The goal is the pressure at which HfPbSO2 (P4/mmm) has a lattice parameter a of 4.1010 Å, to within 0.0040 Å. Runs use PBE in Quantum ESPRESSO. Runs are restricted to 0, 3, 6 and 12 GPa, and no other settings can be requested.

A first run at 0 GPa yields 4.1277 Å. The value so far is too high. Since pressure usually shortens the lattice parameters, the next setting is 3 GPa, which gives 4.1037 Å. This matches the target of 4.1010 Å within tolerance. The search stops after two runs.